Finding the biaxial strain in the (0001) plane that gives Al4C3 (R-3m) a target density

Runs with PBEsol in VASP are used to find the biaxial strain in the (0001) plane at which the density of Al4C3 (R-3m) equals 2.947 g/cm³ within 0.005 g/cm³. Calculations are available only at the following settings: -1, -0.5, 0, +0.5 and +1 %.

A first calculation at 0 % yields 2.973 g/cm³. So far the result is too high. It is known that stretching a crystal usually lowers its density. The search therefore continues with +1 % and obtains 2.923 g/cm³. From the last two runs, a linear estimate gives about +0.52 %. The closest available setting, +0.5 %, yields 2.948 g/cm³. With this value inside the tolerance, no further runs are needed.